Among 11 crystals of two elements, a crystal with a band gap of 4.2 eV within 0.2 eV is sought. The candidates are calculated one after another with HSE06 in VASP 6.6.1. The calculations were carried out on structures that had already been relaxed with rev-vdW-DF2. For all candidates the mean atomic mass is available beforehand, as given below.

| candidate | structure | mean atomic mass (u) |
|---|---|---|
| MnCl2 | C2/m | 41.9 |
| CoBr2 | CdI2 type | 72.9 |
| GaTe | P-6m2 | 98.7 |
| MoS2 | P6_3/mmc | 53.4 |
| CrBr2 | P-1 | 70.6 |
| WS2 | Pa-3 | 82.7 |
| PbSe | CsCl type | 143.1 |
| MnCl2 | R-3m | 41.9 |
| PdTe2 | Pa-3 | 120.5 |
| GeF2 | rutile | 36.9 |
| SnS | P6_3mc | 75.4 |

Earlier results indicate that, within crystals of two elements, the band gap mostly falls as the mean atomic mass rises: those with a higher mean atomic mass have a smaller band gap. The search was directed on this basis.

A value of 0.0 eV is found for the first candidate, WS2.

The value is too low, and GeF2, having a lower mean atomic mass of 36.9 u, is therefore examined. It gives 4.1 eV.

This crystal meets the target within the tolerance and is thus the one being looked for.